The maximum zone-centre phonon frequency without LO shift of LaIrSi3 (I4mm) was calculated with the unnamed code at the PBEsol level for several values of the biaxial strain in the (110) plane, until a value of 388 cm⁻¹ was reached within 1 cm⁻¹. Only the settings -2.25, -1.5, -0.75 and 0 % could be sampled in the calculations.

A value of 385 cm⁻¹ resulted from the initial run at 0 %. The first run was performed at an end of the range of settings and fell short of the target. The remaining candidates therefore lay on one side only, and the calculation was repeated with -1.5 %, giving 400 cm⁻¹. The runs at -1.5 % and 0 % lie on either side of the target. An intermediate setting, -0.75 %, was therefore used, and 392 cm⁻¹ was obtained. The search ends without a suitable setting. The target of 388 cm⁻¹ lies between the results for the neighbouring settings -0.75 % and 0 %, but neither of them is within the tolerance. The closest result, 385 cm⁻¹, is obtained with 0 %. Linear interpolation between the two results places the target at approximately -0.32 %.